Matching a target density within crystals that contain boron

Which of 14 crystals that contain boron has a density of 4.85 g/cm³, within 0.40 g/cm³? You calculate the density for one candidate at a time with LDA in VASP 6.6.1. The table below lists the mean atomic mass of every candidate, which is already known.

```
candidate     structure  mean atomic mass (u)
W2B5               R-3m                 60.25
YB6               Pm-3m                 21.97
BAs              I4/mmm                 42.87
YbB6              Pm-3m                 33.99
BN             wurtzite                 12.41
WB                 Cmcm                 97.33
BN                 Fmm2                 12.41
Be2B       antifluorite                  9.61
SiB2           P6_3/mmc                 16.57
WB2              P6/mmm                 68.49
BN                   Cm                 12.41
CaB6              Pm-3m                 14.99
HfB         zinc blende                 94.65
BP            rock salt                 20.89
```

The choice follows a trend from earlier results for crystals that contain boron. Where the mean atomic mass is higher, the density is mostly higher as well.

CaB6 comes first, with a density of 2.55 g/cm³.

The value is too low. Next is YbB6, whose mean atomic mass of 33.99 u is higher, and the result is 5.88 g/cm³.

The last two points suggest, on a straight line, a mean atomic mass of roughly 28.11 u. Among the remaining crystals YB6 is closest, at 21.97 u. Its result is 3.86 g/cm³.

After three runs, the search stops. The results and the search rule put the mean atomic mass of the wanted crystal between 21.97 u and 33.99 u. No untried candidate falls in this window, so the search returns no crystal. Of all results, YB6 comes closest, with 3.86 g/cm³.